To find which of 10 films that contain cobalt reaches a net spin moment per atom of 0.843 μB within 0.060 μB, the candidates are calculated one by one with PBEsol in GPAW 26.7.0 with local orbitals. The table below lists the density of states near the Fermi level of each candidate, taken from earlier calculations.

```
candidate     crystal structure    film  DOS within 0.2 eV of the Fermi level (states/eV per atom)
Al2CoPt(001)               P2_1   4.7 Å                                                       0.78
FeCoPt2(110)               Pmmm   6.5 Å                                                       1.01
MnCo2Si(110)            Heusler   7.9 Å                                                       0.69
Co5Ir(010)                 Cmmm   5.3 Å                                                       1.78
CoCu(100)                P4/nmm   7.1 Å                                                       0.87
Al2CoCu(110)             P4/mmm  10.1 Å                                                       0.49
FeCoB2(010)              Pmc2_1   7.8 Å                                                       0.78
CoAg(11-20)             WC type   6.7 Å                                                       1.17
FeCo4(100)                 C2/m   3.6 Å                                                       1.15
CoRuSi2(100)               P2_1   9.1 Å                                                       0.48
```

As earlier results for films that contain cobalt show, those with a higher density of states near the Fermi level tend to have a larger net spin moment per atom, which serves as a guide in choosing candidates.

For FeCoB2(010), the first candidate, the net spin moment per atom comes out as 0.387 μB. Too low a result points to a higher density of states near the Fermi level, and FeCoPt2(110), at 1.01 states/eV per atom, is calculated next, yielding 1.428 μB. Drawing a straight line through the last two results places the target near a density of states near the Fermi level of 0.88 states/eV per atom. The closest remaining candidate is CoCu(100), with 0.87 states/eV per atom, which yields 0.835 μB. Since the result is close enough to the target of 0.843 μB, this is the crystal sought, found after three runs.